The task: find the biaxial strain in the (001) plane at which ZrTiO4 (I-4m2) has a mean nearest-neighbour distance of 2.0019 Å, to within 0.0006 Å. We compute with PBE in VASP. Runs are possible at -1, 0, +1 and +2 %, and at no other setting.

The first run, at 0 %, gives 1.9992 Å. The current result is too low. We use the fact that stretching a crystal usually moves its atoms apart and choose +2 % as the next setting. This run gives 2.0055 Å. A linear estimate puts the target at about +0.9 %. The closest available setting is +1 %, which yields 2.0020 Å. The result meets the target 2.0019 Å within the tolerance, and we stop here after three runs.